The aim here is to find the pressure at which Ti3VSi2Ge2 (Pmmm) has a volume per atom of 14.01 Å³, within 0.06 Å³. The calculations use r2SCAN in the unnamed code. Runs exist for 0, 4, 8 and 12 GPa and for no other settings.

The search begins at 12 GPa, with a result of 13.68 Å³. So far the result is too low. We know that pressure lowers the volume per atom, so the search moves to 8 GPa. That run gives 14.01 Å³. That counts as a match for the target, and the search ends here after two runs.